Among 11 crystals that contain gallium, we look for a band gap of 1.66 eV, give or take 0.09 eV. The candidates are calculated one after another using PBE in CP2K. All calculations start from structures relaxed earlier with PBEsol.

For every candidate, the mean atomic mass is already known and listed here.

```json
[
  {"candidate": "Al2GaInS6 (Cm)", "mean atomic mass (u)": 43.09},
  {"candidate": "GaCuTeSe (Cc)", "mean atomic mass (u)": 84.96},
  {"candidate": "Sc2Ga2InN5 (R-3m)", "mean atomic mass (u)": 41.42},
  {"candidate": "Al2Ga2Se5S (Cm)", "mean atomic mass (u)": 62.03},
  {"candidate": "GaAgSn2O6 (R3)", "mean atomic mass (u)": 51.10},
  {"candidate": "Al2Ga3InAs4P2 (Cm)", "mean atomic mass (u)": 61.63},
  {"candidate": "Ga5In2N7 (I-4m2)", "mean atomic mass (u)": 48.31},
  {"candidate": "ScTiGa2 (Pmm2)", "mean atomic mass (u)": 58.07},
  {"candidate": "Al4GaAs5 (Imm2)", "mean atomic mass (u)": 55.23},
  {"candidate": "Ga2O3 (R-3)", "mean atomic mass (u)": 37.49},
  {"candidate": "YScGa2O6 (P2_1/c)", "mean atomic mass (u)": 36.93}
]
```

For crystals that contain gallium, earlier results suggest a simple guide: a higher mean atomic mass usually comes with a smaller band gap.

Our first calculation is for Al2GaInS6, and it gives a band gap of 1.56 eV. That is too low, so the next candidate should have a lower mean atomic mass: Sc2Ga2InN5, with 41.42 u. It gives 1.61 eV. That lies close enough to 1.66 eV, so this is the crystal the search was meant to find.